## MgCd3Se4 (Amm2): matching a target transverse strain by varying the strain along [100] under uniaxial stress

We searched for the strain along [100] under uniaxial stress that gave MgCd3Se4 (Amm2) a transverse strain of 0.45 %, within 0.10 %. The calculations used revPBE in VASP 6.6.1. We could run the calculations at -3, -1.5, +1.5 and +3 % and at no other settings.

A first run at +1.5 % came out at -0.51 %. A crystal that is stretched in one direction usually shrinks across it. The value so far was too low, so this fixed the side to search. We ran -1.5 % and obtained 0.49 %. This was within the tolerance. The search stopped. An interpolation between the runs placed exactly 0.45 % at about -1.38 %.